## Screening crystals that contain copper for a given formation energy

Among 14 crystals that contain copper, one with a formation energy of -0.499 eV/atom within 0.090 eV/atom is sought. Each candidate is calculated separately using PBE+U in VASP 6.6.1.

The table lists the mean atomic mass of the candidates, which is already available.

```
candidate,structure,mean atomic mass (u)
Gd3Cu3Bi4,I-43d,150
RbFeCuF5,Imma,37
CoCu6O4,P4_2/nmc,46
NiCu2F6,P4_2/mnm,33
PrEuCuS3,Pnma,75
Li3Cr2CuF12,P-3,23
NaMnCu2F7,C2/c,31
Li4Fe2Cu2O7,C2/c,25
Eu2Cu6P5,I4/mmm,65
Eu2Mn3Cu9As7,Pm,75
V3CuP4O16,Pm,25
CoCuAgO2,Pnma,52
NiCuAsO4,P2_1/c,37
LiCrCuF6,P4_2nm,26
```

The choice was guided by earlier results for crystals that contain copper, in which a higher mean atomic mass mostly comes with a higher formation energy.

The first candidate is NiCu2F6, with a formation energy of -1.978 eV/atom.

Because the result is too low, PrEuCuS3 is calculated next, as its mean atomic mass of 75 u is higher. It gives -1.899 eV/atom.

The result is too low, so a crystal with a higher mean atomic mass is chosen next: Gd3Cu3Bi4, with 150 u. It gives -0.517 eV/atom.

The result matches the target of -0.499 eV/atom, so this is the crystal sought. The search took three runs.